**Finding the biaxial strain in the (0001) plane at which AlIn2AsP2 (P3m1) has a given strain normal to the plane**

Find the biaxial strain in the (0001) plane for which the strain normal to the plane of AlIn2AsP2 (P3m1) equals 1.25 %, within 0.20 %. The calculations use PBE and run in GPAW. Only the following settings can be computed: -3, -1.5, +1.5 and +3 %.

Start with +3 %. The calculation returns -1.52 %. We have a value that is too low. It is known that a crystal that is stretched in a plane usually gets thinner across it. This points to -1.5 % as the next setting. That run gives 0.83 %. Fit a straight line to the last two points. The target falls at about -2.3 %. So the next run is at -3 %. It gives 1.70 %. The settings -3 % and -1.5 % are neighbours. The target 1.25 % lies between their results, but neither result is within the tolerance. The closest is -1.5 %, with 0.83 %. A straight line between the two results reaches the target at about -2.2 %.